Target maximum zone-centre phonon frequency without LO shift among crystals of space group Cm that contain selenium

Among 12 crystals of space group Cm that contain selenium, one with a maximum zone-centre phonon frequency without LO shift of 181.33 cm⁻¹, within 10.00 cm⁻¹, was sought. Each candidate was calculated in turn with MACE-MPA-0+D3(BJ) in MACE. The table below lists the known mean atomic mass of each candidate.

```
candidate      mean atomic mass (u)
InCdAgSe3                     95.34
Ga3TeSe2                      82.45
Cd4HgSe5                     104.51
Zn4TeSe3                      78.25
LiPSe2                        48.96
W2MoSe2S4                     83.31
CaMg2ZnCd2Se6                 71.06
ZrSn2Se3S3                    73.53
Ga3Te2Se                      90.56
Bi5SbTe8Se                   151.10
Zn5Te3Se2                     86.76
W2Mo2SeS7                     71.91
```

Previous results for crystals of space group Cm that contain selenium indicated that the maximum zone-centre phonon frequency without LO shift mostly fell as the mean atomic mass rose, those with a higher mean atomic mass having a lower maximum zone-centre phonon frequency without LO shift. The search followed this.

The first candidate was Ga3TeSe2, with a maximum zone-centre phonon frequency without LO shift of 277.45 cm⁻¹. Since the value exceeded the target, Cd4HgSe5, with its higher mean atomic mass of 104.51 u, was taken next, giving 178.22 cm⁻¹. This was the crystal that was sought, and the search stopped after two runs.